Target: an electron affinity of 3.580 eV (tolerance 0.020 eV) for WS2 (P6_3/mmc), to be reached by adjusting the number of layers. Method HSE06@PBE, code GPAW. Geometries were taken from a prior relaxation with rev-vdW-DF2. Calculations are limited to 1, 2, 3 and 5 layers.

A first calculation at 1 layer yields 3.449 eV. Too low at the extreme setting, so the next run moves inward. At 3 layers the result is 3.686 eV.

With the target between the values at 1 layer and 3 layers, the next setting is 2 layers, which lies between the two. The result is 3.592 eV. This is within the tolerance, and the search ends after three runs.